We sought the biaxial strain in the (111) plane at which the in-plane stress of NaBr (rock salt) reaches 0.6 GPa, within 0.1 GPa, using PET-MAD-S 1.6 calculations in UPET. Within this study, runs can be made at -1.5, -0.75, +0.75 and +1.5 % and at no other setting.

A first calculation at -1.5 % results in -0.6 GPa. At this stage the result was too low. It is known that more stretching needs more tensile stress, so -0.75 % was chosen next, giving -0.3 GPa. At +1.5 %, the setting closest to the linear estimate of +1.50 %, the result is 0.6 GPa. Since this result is within the tolerance, no further runs were needed. In total, the search took three runs.

For completeness, the table below gives every run described above in chronological order.

| strain (%) | in-plane stress (GPa) |
|---|---|
| -1.5 | -0.6 |
| -0.75 | -0.3 |
| 1.5 | 0.6 |